This section determines the thickness of a film with (11-20) faces that brings the surface energy of Al2TeC (R3m) to 0.81 J/m² within 0.02 J/m². The calculations use PBEsol in GPAW 26.7.0. The calculations cover only the settings 5.4, 7.2, 9 and 10.8 Å.

We start the search at 7.2 Å, which gives 0.60 J/m². The value falls short of the target, and one point alone gives no direction. We therefore run at 10.8 Å and find 0.47 J/m².

Since the last change leads the wrong way, the next run goes to 5.4 Å on the other side. It yields 0.82 J/m². This lies within the tolerance, and the search ends after three runs.